The aim is to find the biaxial strain in the (001) plane that brings the phonon-limited hole mobility at 300 K normal to the strained plane of Zn2TeS (P-4m2) to 80.45 cm²/(V s), within 2.00 cm²/(V s). We answer this with PBEsol in Quantum ESPRESSO. Mobilities combine HSE06 bands (VASP) with GGA electron–phonon couplings (Quantum ESPRESSO). The available settings are limited to 0, +1.2, +2.4 and +3.6 %.

At 0 %, the first calculation yields 105.98 cm²/(V s). Since the first run starts from the edge of the range and gives too high a value, the search can only move one way. The run with +1.2 % follows and gives 92.70 cm²/(V s). From a straight line through the two most recent runs, the target lies at roughly +2.3 %. At +2.4 %, the closest available setting, we find 79.43 cm²/(V s). The search therefore ends after three runs, since the result falls within the tolerance.